The target is a mean nearest-neighbour distance of 2.6692 Å, within 0.0300 Å, among 11 crystals that contain zirconium. We evaluate the candidates singly with PBEsol in VASP 6.6.1. The following table lists the mean atomic mass, known beforehand for every candidate.

| candidate | mean atomic mass (u) |
|---|---|
| Lu3YZr4Hf8 (P-6m2) | 150 |
| SrCaZrNbO6 (F-43m) | 41 |
| ZrWGe4O8 (P2/m) | 50 |
| Zr2HfPb3O9 (Cmmm) | 75 |
| Zr2V (P-6m2) | 78 |
| ZrGeO4 (Pmmm) | 38 |
| Sc2ZrPbO6 (I-42m) | 48 |
| ZrCo2Sn (Heusler) | 82 |
| ZrTaWC3 (P3m1) | 82 |
| Zr5TiN6 (Pmmm) | 49 |
| CaZrMoO6 (P312) | 36 |

Earlier work on crystals that contain zirconium shows the mean nearest-neighbour distance mostly rising together with the mean atomic mass, so candidates with a higher mean atomic mass are expected to have a larger mean nearest-neighbour distance. We begin with ZrGeO4, which gives 1.9696 Å. The value falls short, so we move to ZrCo2Sn, with a higher mean atomic mass of 82 u. It returns 2.6856 Å. It is the crystal the search is after, so no further candidate is checked.